## BaSrPt2O6 (P-6m2): pressure required for a target minimum direct gap

The minimum direct gap of BaSrPt2O6 (P-6m2) is to be brought to 2.50 eV (tolerance 0.01 eV) by varying the pressure. Each run uses LAK in VASP. All structures had been relaxed with r2SCAN prior to the calculations. Available settings for the runs: 0, 2.5, 5 and 7.5 GPa. No other values can be run.

The first calculation, at 0 GPa, yields 2.42 eV. The starting setting was the end of the available range, and its value was too low. The search can move in one direction only. Next: 5 GPa, giving 2.50 eV. That meets the target 2.50 eV within tolerance. Search stopped after two runs.